## Screening crystals that contain magnesium for a given band gap

The aim of this search is a band gap of 1.01 eV within 0.10 eV among 12 crystals that contain magnesium. The band gap of each candidate was calculated individually with r2SCAN in the unnamed plane-wave code. I used the already known mean atomic masses of the candidates, collected in the following table.

| candidate | structure | mean atomic mass (u) |
|---|---|---|
| MgInAsSe | R3m | 73.25 |
| Mg4VO5 | I4/m | 22.82 |
| MgZnAg | Cmcm | 65.85 |
| MgTiTa2O8 | P2 | 46.84 |
| MgTiF6 | R-3 | 23.27 |
| MgGeO3 | Cmcm | 28.99 |
| Mg2AlAuTe4 | I-42m | 97.87 |
| Mg2Pb2As3P | R3m | 89.84 |
| Mg2SnO4 | Imma | 33.05 |
| Mg2BiSb3O12 | Cmm2 | 45.27 |
| Mg2Cd2TeS3 | Pm | 62.15 |
| Sr2MgReS6 | I4/m | 57.81 |

Among crystals that contain magnesium, a higher mean atomic mass has mostly gone with a smaller band gap in earlier results, and I chose candidates accordingly.

1. The band gap of Mg2SnO4, the first candidate, is 3.46 eV.
2. The value is above the target. Moving to a higher mean atomic mass, I calculated MgInAsSe, whose mean atomic mass is 73.25 u, and found 1.03 eV.

This crystal is therefore the one I was looking for.